Target: a strain normal to the plane of -1.3 % for NiCl2 (R-3m), within 0.1 %. Variable: biaxial strain in the (0001) plane. Method: rev-vdW-DF2 in VASP. The set of possible settings is fixed. It consists of -2, -1, +1 and +2 %.

A first calculation at +1 % yields -0.7 %. Because a crystal that is stretched in a plane usually gets thinner across it and the current value is too high, the next setting to try is +2 %. This yields -1.3 %. The target was -1.3 %. This result is within the tolerance, so the search ends.